## Selection of a crystal with a given work function from a set of films that contain zirconium

A work function of 3.52 eV, within 0.06 eV, is sought among 16 films that contain zirconium. For this purpose, the candidates are calculated individually with VASP at the PBE level.

The following table lists the mean nearest-neighbour distance of the candidates as determined in earlier calculations.

| candidate | crystal structure | film | mean nearest-neighbour distance (Å) |
|---|---|---|---|
| ZrSn2(010) | Fddd | 4.8 Å | 2.99 |
| MgZr2TiBi2(100) | Immm | 8.3 Å | 2.98 |
| ZrTiSi2(100) | – | 8 Å, Ti at the surface | 2.51 |
| Zr5CN4(110) | I4/mmm | 6.9 Å | 2.24 |
| ZrIr3(111) | Cu3Au type | 9.2 Å | 2.75 |
| ZrWN2(11-20) | P-6m2 | 3.7 Å | 2.05 |
| ZrTe(11-20) | NiAs type | 5.6 Å | 2.85 |
| ZrTiN(100) | Pmn2_1 | 4.8 Å | 2.03 |
| Zr2HfN3(10-10) | P-3m1 | 8.4 Å | 2.16 |
| ZrHf2CN2(10-10) | P-3m1 | 11.3 Å | 2.18 |
| ZrTiPt2Si2(100) | Pmn2_1 | 5.8 Å | 2.51 |
| ZrSiGe(010) | Fdd2 | 9.1 Å | 2.61 |
| Zr2SiC(010) | – | 8 Å, C at the surface | 2.15 |
| ZrPtSi(110) | half-Heusler | 6.5 Å | 2.55 |
| Zr2Hf3W5C5(11-20) | – | 8 Å, Zr at the surface | 2.12 |
| Zr2Ni(101) | I4/mcm | 4.1 Å | 2.52 |

Earlier results for films that contain zirconium show that those with a larger mean nearest-neighbour distance mostly have a larger work function. This was used to guide the choice of candidates.

A first calculation is performed for MgZr2TiBi2(100) and yields a work function of 3.84 eV. With the result above the target, ZrIr3(111) is selected next for its smaller mean nearest-neighbour distance of 2.75 Å. This yields 4.74 eV. The result for ZrIr3(111) moved away from the target, contrary to the rule of thumb, so the mean nearest-neighbour distance alone does not determine the outcome. The search is continued. A crystal with a smaller mean nearest-neighbour distance is required because the result lies above the target. ZrWN2(11-20), with a mean nearest-neighbour distance of 2.05 Å, is calculated next and gives 3.04 eV. A linear estimate from the two most recent results points to a mean nearest-neighbour distance of about 2.25 Å. The nearest remaining candidate is Zr5CN4(110), with 2.24 Å, for which 2.53 eV is obtained. Contrary to the expected trend, the value for Zr5CN4(110) lies further from the target. This shows that the mean nearest-neighbour distance is not the only relevant factor, and further candidates are calculated. A crystal with a larger mean nearest-neighbour distance is required because the result lies below the target. ZrSiGe(010), with a mean nearest-neighbour distance of 2.61 Å, is calculated next and gives 3.48 eV. As this value lies within the tolerance of the target, the search among the crystals was concluded with this candidate.